### Screening crystals that contain tellurium for a chosen volume per atom

Goal: among 13 crystals that contain tellurium, find one whose volume per atom is 20.9 Å³ within 0.4 Å³. Calculations use optB86b-vdW in VASP, one crystal at a time.

For all candidates, the mean atomic mass is known in advance:

\begin{tabular}{lr}
\hline
candidate & mean atomic mass (u) \\
\hline
TiTeS (P-6m2) & 69.2 \\
Pb4TeSeS2 (Pm) & 137.4 \\
GaInTe2 (I4/mcm) & 109.9 \\
Mo2TeSe3 (P-3m1) & 92.7 \\
BaSrTe2 (R-3m) & 120.0 \\
NbTeS (P-6m2) & 84.2 \\
Sb4Te3S3 (C2/m) & 96.6 \\
Ge4TeSeO2 (Pm) & 66.1 \\
ZnTe (rock salt) & 96.5 \\
TiCdTeO2 (P4/mmm) & 64.0 \\
Sn4TeSeS2 (Pm) & 93.2 \\
Ge4TeSeS2 (Pm) & 70.2 \\
GaTlTeSe (P-3m1) & 120.2 \\
\hline
\end{tabular}

Among crystals that contain tellurium, mean atomic mass and volume per atom mostly rise together: a higher mean atomic mass tends to mean a larger volume per atom. This guides our choice.

1. The search begins with Pb4TeSeS2. The result is 29.7 Å³.
2. Above target. Sb4Te3S3 has a lower mean atomic mass, 96.6 u, and gives 29.1 Å³.
3. Since the result is too high, the next candidate has a lower mean atomic mass: Ge4TeSeO2, at 66.1 u, giving 21.0 Å³.

That matches 20.9 Å³. The search ends after three runs.